At which strain along [001] under uniaxial stress does the volume per atom of Ni4Si3Ge (Pm) reach 11.86 Å³, within 0.01 Å³? Calculations with LDA in the unnamed plane-wave code answer this. Only the settings -0.75, 0, +0.75 and +1.5 % are available for runs.

At 0 %, the first run yields 11.82 Å³. The value so far is too low. It is known that stretching a crystal usually gives it more volume. The next run therefore used +0.75 % and gave 11.86 Å³. The value falls within the tolerance. The search took two runs in all.